The defect formation energy is to be calculated, candidate by candidate, for 8 germanium vacancies in crystals that contain carbon until one matches 1.18 eV within 0.10 eV. All runs use PBE in the unnamed plane-wave code. The candidates and their outward shift of the neighbours, as obtained in earlier calculations, are:

| candidate | crystal structure | defect | mean outward shift of neighbours (Å) |
|---|---|---|---|
| GeC7 | P-43m | Ge vacancy, cell of 63 atoms | -0.07 |
| GeC | Imm2 | Ge vacancy (site 2 of 3), cell of 29 atoms | 0.26 |
| Si2GeSnC2 | P3m1 | Ge vacancy (site 1 of 2), cell of 47 atoms | -0.47 |
| Si5GeC4 | I-4 | Ge vacancy, cell of 39 atoms | -0.25 |
| Ge11C | P3m1 | Ge vacancy (site 6 of 11), cell of 35 atoms | 0.51 |
| Si5Ge3SnC3 | Cm | Ge vacancy (site 2 of 3), cell of 23 atoms | -0.53 |
| GePb3C2 | P3m1 | Ge vacancy, cell of 23 atoms | -0.33 |
| GeSn2C | R3m | Ge vacancy, cell of 27 atoms | -0.36 |

Prior data on germanium vacancies in crystals that contain carbon link a larger outward shift of the neighbours with a higher defect formation energy in most cases. This relation directs the search.

Starting with the Ge vacancy in GeC, we obtain a defect formation energy of 0.64 eV. The result falls short of the target. We turn to the Ge vacancy in Ge11C, whose outward shift of the neighbours is larger at 0.51 Å, and obtain 1.14 eV. No further candidates need to be examined, since this crystal meets the tolerance.